### Tuning the density of Al2InSb3 (Cm) by strain along [001] under uniaxial stress

At which strain along [001] under uniaxial stress does the density of Al2InSb3 (Cm) come to 4.69 g/cm³, within 0.01 g/cm³? We answer this with calculations using r2SCAN in the unnamed plane-wave code. Calculations were possible only at 0, +1.5, +3 and +4.5 %.

The search begins at 0 %, with a result of 4.73 g/cm³.

The value so far is too high. Since stretching a crystal usually lowers its density, the next setting should lie on the side that corrects this, so we try +1.5 %, which gives 4.69 g/cm³. The result is within the tolerance, so the search is complete after two runs in total.